Calculations with SevenNet-l3i5 in SevenNet are used, one candidate at a time, to find which of 12 crystals of space group P4/mmm that contain nitrogen has a shear modulus of 89 GPa to within 4 GPa. From earlier calculations, the formation energy is available for every candidate. These values appear in the table that follows.

| candidate | formation energy (eV/atom) |
|---|---|
| TiMoCN | -0.711 |
| TiRuCN | -0.182 |
| Cr2CN | -0.213 |
| ScAlN2 | -1.428 |
| HfTiCN | -1.326 |
| ZrCrN2 | -0.961 |
| NaAu2N | 0.307 |
| ZrHfCN | -1.416 |
| Mn2CrGaN | -0.364 |
| VCrN2 | -0.745 |
| CaTaNO2 | -2.279 |
| ScInN2 | -0.790 |

The choice of the next candidate draws on earlier results for crystals of space group P4/mmm that contain nitrogen: there, a higher formation energy mostly accompanies a lower shear modulus.

With HfTiCN as the first candidate, the result is 165 GPa. Too high a result points to a higher formation energy, and TiRuCN, at -0.182 eV/atom, is calculated next, yielding 66 GPa. Drawing a straight line through the last two results places the target near a formation energy of -0.448 eV/atom. The closest remaining candidate is Mn2CrGaN, with -0.364 eV/atom, which yields 91 GPa. With this result inside the tolerance, the search among crystals ends after three runs.